At which share of Ru replaced by Ir does the maximum zone-centre vibration frequency of Ru (hcp) reach 112.60 cm⁻¹, within 3.00 cm⁻¹? We answer this with SevenNet-0 calculations in SevenNet. Calculations are available only at 0, 25, 50, 75 and 100 %.

At 50 %, the initial calculation yields 129.82 cm⁻¹. Too high, but a single point leaves the direction open, so a second run follows at 0 %. It yields 160.51 cm⁻¹.

The last two results, joined by a straight line, meet the target at roughly 78 %. At 75 %, the nearest setting, the calculation yields 110.86 cm⁻¹. The search is complete after three runs, since this value matches the target within the tolerance.